### Finding the strain along [001] under uniaxial stress that gives TiN (rock salt) a wanted transverse strain

Question: what strain along [001] under uniaxial stress gives TiN (rock salt) a transverse strain of -0.16 %, within 0.03 %? Runs at several settings with PBEsol in VASP 6.6.1 answer it. Only the following settings can be run: -2, -1, +1 and +2 %.

A first calculation at -1 % gives 0.16 %. So far the result is too high. From physics we know that a crystal that is stretched in one direction usually shrinks across it. Following that, the next run is at +1 %, which gives -0.15 %. That is close enough to the target -0.16 %, and the search ends after two runs.